The goal is to find the biaxial strain in the (001) plane at which the mean nearest-neighbour distance of FePO4 (Cmcm) comes to 1.6185 Å, give or take 0.0006 Å. The tool for this is PET-OMat-S, run in UPET. Runs were possible at a fixed set of values, namely -2, -1, 0, +1 and +2 %.

At 0 %, the first calculation yields 1.6119 Å. A known effect guides the next step: stretching a crystal usually moves its atoms apart. The value so far is too low. So the search moves to +1 %. That run gives 1.6151 Å. The last two runs define a straight line. It hits the target at roughly +2.1 %. At +2 %, the nearest setting, the value is 1.6184 Å. That counts as a match for 1.6185 Å. The search stops after three runs.

The table below lists every run described above, in the order in which it was made.

| strain (%) | mean nearest-neighbour distance (Å) |
|---|---|
| 0 | 1.6119 |
| 1 | 1.6151 |
| 2 | 1.6184 |